I looked for a crystal among 11 crystals of space group P3m1 whose elastic constant C11 is 260 GPa to within 10 GPa, computing one at a time with PET-OMat-S in UPET. Each candidate's volume per atom, from earlier calculations:

| candidate | volume per atom (Å³) |
|---|---|
| Mo3GeSnC3 | 15.716 |
| Co2RuMo3Si3 | 15.065 |
| Ga2In2BiAs3 | 29.020 |
| MgCd2AsP | 21.910 |
| Mn2Cd4Se3S3 | 26.580 |
| TaSi5C6 | 11.118 |
| VGaSiC | 15.072 |
| InBP2 | 18.116 |
| Ni2Ru2SiGe | 12.503 |
| Co2RhRu | 12.593 |
| TiMoCN | 10.305 |

For crystals of space group P3m1, previous calculations show volume per atom and elastic constant C11 mostly moving in opposite directions: a larger volume per atom, a lower elastic constant C11. The choice follows from that. Ni2Ru2SiGe goes first and gives an elastic constant C11 of 337 GPa. Above the target. A larger volume per atom is tried with Mo3GeSnC3 (15.716 Å³), which gives 200 GPa. A straight line through the last two results puts the target at a volume per atom of about 14.309 Å³. Closest among those left is Co2RuMo3Si3 (15.065 Å³), which gives 261 GPa. It matches 260 GPa, which ends the search after three runs.